The aim here is to find, among 13 crystals of space group P4/mmm, one with a mean nearest-neighbour distance of 2.4450 Å to within 0.0200 Å. Each candidate is calculated in turn using PET-OMat-S in UPET 0.3.1.

We already know the mean atomic mass of each candidate, collected in the table below.

| candidate | mean atomic mass (u) |
|---|---|
| Ni3Pt | 92.79 |
| IrRuSi2 | 87.36 |
| TiSnPb2O6 | 67.70 |
| Ba2ZrHfO6 | 64.04 |
| YBi2IO4 | 87.22 |
| Zn2NiPd | 73.97 |
| Fe2SnPbO6 | 53.36 |
| ZrWSe4 | 98.49 |
| FeRuSi4 | 44.88 |
| InRe6GeC2 | 132.87 |
| NbCo2Ag | 79.66 |
| TiAgPt2 | 136.47 |
| CrFe3 | 54.88 |

Looking at earlier results for crystals of space group P4/mmm, a higher mean atomic mass usually comes with a larger mean nearest-neighbour distance. The search makes use of this. Starting with NbCo2Ag, the calculation gives 2.6364 Å. Since the result is above the target, the next candidate should have a lower mean atomic mass. We pick CrFe3 (54.88 u), which gives 2.4554 Å. That makes it the crystal the search was after, and it ends after two runs.